We look among 12 lead-doped crystals for one whose substitution energy is 9.012 eV, to within 0.300 eV. Each candidate is calculated separately with PBE in VASP 6.6.1. Earlier calculations give the distance to the site's neighbours for each candidate, as follows.

```
candidate   crystal structure                      defect  mean distance to neighbours (Å)
Al3CuPt                 P-3m1  Pb-doped, cell of 30 atoms                             2.94
TiS                   WC type  Pb-doped, cell of 36 atoms                             2.71
InAgSe2                 I-42d  Pb-doped, cell of 32 atoms                             2.82
CaAl2             cubic Laves  Pb-doped, cell of 24 atoms                             3.00
TaNbWP3                  P3m1  Pb-doped, cell of 24 atoms                             2.72
AlGaO3                    R3c  Pb-doped, cell of 40 atoms                             2.30
InAgO2               P6_3/mmc  Pb-doped, cell of 32 atoms                             2.29
AlBN2                    P3m1  Pb-doped, cell of 36 atoms                             2.14
MgCd3                P6_3/mmc  Pb-doped, cell of 24 atoms                             3.23
Al3GaO6                    R3  Pb-doped, cell of 40 atoms                             2.29
GaCd2CuSe4              I-42m  Pb-doped, cell of 32 atoms                             2.82
AlNi                CsCl type  Pb-doped, cell of 32 atoms                             2.64
```

Earlier results for lead-doped crystals show that those with a larger distance to the site's neighbours mostly have a lower substitution energy. That guides the choice here.

The first run, for Pb-doped InAgO2, gives 1.813 eV.

Too low. So next a crystal with a smaller distance to the site's neighbours: Pb-doped AlBN2, whose distance to the site's neighbours is 2.14 Å. It gives 8.828 eV.

That matches the target of 9.012 eV, so this crystal is the one, found after two runs.